## Which share of Zn replaced by Hg gives the wanted mean nearest-neighbour distance for ZnCdTe2 (I-42d)

Question: at which share of Zn replaced by Hg does the mean nearest-neighbour distance of ZnCdTe2 (I-42d) come to 2.711 Å, within 0.005 Å? I answer it with Stillinger-Weber calculations in LAMMPS. Runs are possible at 0, 25, 50, 75 and 100 % only.

The first run, at 100 %, gives 2.800 Å. I started at one end of the available settings and the value was too high. Every remaining setting lies on one side. With 75 % the value is 2.752 Å. A linear estimate gives about 54 %. I take 50 %, the nearest setting, and get 2.713 Å. That meets the target of 2.711 Å, and I end the search.